At which biaxial strain in its plane does the minimum direct gap of W2MoS6 (single layer) come to 1.919 eV, within 0.010 eV? This is answered by PBEsol calculations carried out in GPAW 26.7.0. Results can be obtained at -1, -0.5, 0, +0.5 and +1 % and at no intermediate or additional settings.

A first run is made at 0 %, giving 1.847 eV. Since the result is too low and one run does not show the direction, +1 % is tried next. The result is 1.728 eV. A straight line through the last two runs reaches the target at about -0.61 %. The nearest available setting is -0.5 %, which gives 1.914 eV. The target of 1.919 eV is thus met within the tolerance, and the search is concluded after three runs.